Among 8 crystals of two elements, a crystal with a maximum zone-centre phonon frequency without LO shift of 121.53 cm⁻¹ (tolerance 8.00 cm⁻¹) was sought. Each candidate was calculated in turn with PBEsol+SOC in VASP 6.6.1.

The mean nearest-neighbour distance of each candidate was already known from earlier calculations and is listed below.

| candidate | mean nearest-neighbour distance (Å) |
|---|---|
| SiSn (P-6m2) | 2.483 |
| SiC (P-6m2) | 1.758 |
| Mg2C (antifluorite) | 2.349 |
| VMo (CsCl type) | 2.630 |
| Sn2C (antifluorite) | 2.709 |
| Cu2C (antifluorite) | 2.126 |
| Ca2C (antifluorite) | 2.688 |
| SiGe (P-6m2) | 2.383 |

The candidates were ordered using a trend found in earlier results for crystals of two elements: those with a larger mean nearest-neighbour distance mostly had a lower maximum zone-centre phonon frequency without LO shift.

Run one was done for VMo and gave 300.10 cm⁻¹. The value was above the target. Sn2C followed, with a larger mean nearest-neighbour distance of 2.709 Å, and yielded 122.71 cm⁻¹. The requirement was met, and no further crystals were examined.